# Which of the crystals that contain indium has the band gap we need

The question was which of these 11 crystals that contain indium reaches a band gap of 1.62 eV, give or take 0.09 eV. I worked through them one by one with PBEsol+D3(BJ) in GPAW 26.7.0.

For each candidate, the formation energy is known from calculations done before:

| candidate | structure | formation energy (eV/atom) |
|---|---|---|
| GaInS2 | P-6m2 | −0.65 |
| Al2InAsP2 | I-4m2 | −0.34 |
| GaInAs2 | P3m1 | −0.17 |
| GaInO3 | R32 | −1.81 |
| AlInSi | half-Heusler | 0.28 |
| NaInSe2 | R-3m | −0.82 |
| NaInS2 | R-3m | −1.06 |
| AlGaIn2O6 | R3 | −2.07 |
| Al2InAs2P | I-4m2 | −0.31 |
| Al2GaInO6 | R3 | −2.45 |
| In2CdSnAs2P2 | Fmm2 | −0.09 |

Among crystals that contain indium, a higher formation energy has mostly gone with a smaller band gap in earlier results. I let that steer which candidate to try.

The first crystal I calculated was In2CdSnAs2P2, which gave 0.17 eV. Too low. Next I took GaInO3, whose formation energy is lower (−1.81 eV/atom), and got 1.67 eV. That makes this the crystal I was after, matching 1.62 eV closely enough.